This memo tracks a search over 15 crystals that contain tin. Target effective electron mass: 0.275 mₑ, within 0.030 mₑ. Runs use PBE in GPAW with local orbitals, one crystal at a time. The input structures had already been relaxed using PBEsol. Earlier runs already give the band gap for all candidates. See the table.

| candidate | structure | band gap (eV) |
|---|---|---|
| HfGe2SnO8 | I-4 | 2.376 |
| Si3SnO8 | C2 | 3.578 |
| SnSiO4 | P2 | 2.360 |
| HfSiGeSnO8 | I-4m2 | 2.778 |
| Ge3SnF8 | C2 | 3.662 |
| TiSnSe4O12 | P-1 | 2.571 |
| SiSn3C4 | P-43m | 1.680 |
| Si14GeSn | P-42m | 0.379 |
| Li4SnO4 | P-1 | 2.651 |
| GeSn3F8 | C2 | 3.276 |
| GeSnF4 | C222_1 | 3.525 |
| WSnO5 | Pmn2_1 | 0.630 |
| MgAg2SnS4 | I-4 | 0.750 |
| LiInSn2O6 | Pmm2 | 0.899 |
| SiSnC2 | P3m1 | 1.044 |

For crystals that contain tin, earlier results show a trend: those with a larger band gap mostly have a larger effective electron mass. The search uses this.

Start: Si3SnO8, with an effective electron mass of 0.832 mₑ.

The result is above target. We move to a smaller band gap and pick HfGe2SnO8 (2.376 eV). Result: 0.301 mₑ.

HfGe2SnO8 meets the target with 0.301 mₑ. The search took two runs.